Which of the crystals that contain aluminium meets a target bulk modulus

Here the question is which of 8 crystals that contain aluminium reaches a bulk modulus of 44.5 GPa, within 4.0 GPa. We answer it by calculating one candidate after another with PET-MAD-S 1.6 in UPET. Previous calculations fix the formation energy of every candidate. The table below gathers these results.

| candidate | structure | formation energy (eV/atom) |
|---|---|---|
| Mg10AlTl | C2 | -0.004 |
| NbAlRu2 | Heusler | -0.756 |
| Ti6AlInC2 | Fm-3m | -0.697 |
| TiTaAlRu | P4mm | -0.372 |
| InAlSb2 | P-4m2 | -0.239 |
| Al5In2AsP6 | Cm | -0.605 |
| Al4P2S3 | P-6m2 | -0.596 |
| Al7AsP6 | Cm | -0.717 |

Earlier results for crystals that contain aluminium show that those with a higher formation energy mostly have a lower bulk modulus, and this guides the choice of the next candidate.

1. The first candidate is Ti6AlInC2, and its bulk modulus is 149.3 GPa.
2. The value lies above the target, and InAlSb2, with a higher formation energy of -0.239 eV/atom, comes next. The calculation yields 46.3 GPa.

The search therefore ends with this crystal, after two runs.